**The strain along [0001] under uniaxial stress at which Pr2O3 (P-3m1) reaches a given transverse strain**

At what strain along [0001] under uniaxial stress does the transverse strain of Pr2O3 (P-3m1) come to 0.248 %, within 0.020 %? This is answered by calculations with PBEsol, carried out in VASP. The settings covered by the runs are -1, -0.5, +0.5 and +1 %. No other settings can be checked with this data.

A first run is made at −0.5 %. It gives 0.125 %.

The current value is too low, and a crystal that is stretched in one direction usually shrinks across it. The search therefore moves to −1 %, which gives 0.252 %.

That lies close enough to the target of 0.248 %, so no further runs are needed.